The question is which strain along a shortest lattice vector under uniaxial stress gives VSnSe4 (single layer) a density of states near the Fermi level of 0.36 states/eV per atom, allowing a deviation of 0.01 states/eV per atom. I answer it with GPAW, at the PBEsol level. Only the settings -2, -1, 0, +1 and +2 % are open to calculation.

The run at +1 % comes first and gives 0.47 states/eV per atom. Too high. To find the direction I need a second point, and at +2 % I obtain 0.49 states/eV per atom. The last step went the wrong way, so I turn to 0 %, on the other side. It gives 0.44 states/eV per atom. The last step went the right way but not far enough, so I go on to −1 %. It gives 0.39 states/eV per atom. Drawing a straight line through the two latest results, I expect the target at roughly −1.6 %. The nearest setting I can use is −2 %. It gives 0.36 states/eV per atom. This result lies close enough to 0.36 states/eV per atom, and the search ends after five runs.

All runs mentioned above appear in the following table in the order of their making.

```
strain (%),DOS within 0.2 eV of the Fermi level (states/eV per atom)
1,0.47
2,0.49
0,0.44
-1,0.39
-2,0.36
```